# CeIr5 (P6/mmm): change in volume per atom controlled by pressure

For CeIr5 (P6/mmm), the pressure is sought at which the change in volume per atom comes to -5.096 % (within 0.200 %). The runs use r2SCAN in the unnamed code. Runs are possible only at the following settings: 5, 10, 15 and 20 GPa.

Starting at 5 GPa, the result is -1.857 %.

An extreme setting was tried first, and its value is too high. The search therefore moves to the remaining side, starting with 10 GPa, which yields -3.531 %.

The last two runs give a linear estimate of about 14.7 GPa. At 15 GPa, the nearest available setting, the result is -5.057 %.

That is within the tolerance. The search stops here, after three runs.